Calculations with PBEsol in VASP serve to find the strain along [0001] under uniaxial stress at which the density of NbCrGe (P-62m) equals 8.333 g/cm³ within 0.006 g/cm³. Runs could be performed at 0, +1.5, +3 and +4.5 % and at no other settings.

The first run, at 0 %, gives 8.411 g/cm³. It is known that stretching a crystal usually lowers its density. As the current value is too high, the next run uses +3 % and gives 8.333 g/cm³. This lies within the tolerance, and the search ends after two runs.